We're looking among 12 crystals with the cubic perovskite structure that contain oxygen for one with a density of states near the Fermi level of 0.152 states/eV per atom, to within 0.008 states/eV per atom. We work through them one by one, using SCAN in VASP 6.6.1.

Earlier calculations give us the mean nearest-neighbour distance for each candidate, listed here:

| candidate | mean nearest-neighbour distance (Å) |
|---|---|
| BaNbO3 | 2.24 |
| TaHgO3 | 2.16 |
| LaTiO3 | 2.13 |
| TaZnO3 | 2.14 |
| PbSbO3 | 2.25 |
| NbPbO3 | 2.21 |
| LaFeO3 | 2.10 |
| BaCrO3 | 2.13 |
| BaRuO3 | 2.17 |
| TaCdO3 | 2.16 |
| TiBiO3 | 2.13 |
| MgTaO3 | 2.14 |

Here's a helpful pattern: among crystals with the cubic perovskite structure that contain oxygen, the mean nearest-neighbour distance and the density of states near the Fermi level tend to move in opposite directions. A larger mean nearest-neighbour distance mostly means a lower density of states near the Fermi level. We start with BaNbO3, and its density of states near the Fermi level comes out at 0.261 states/eV per atom. Since the result is above the target, we pick PbSbO3 with its larger mean nearest-neighbour distance of 2.25 Å. That gives 0.153 states/eV per atom. So this is the crystal we were looking for.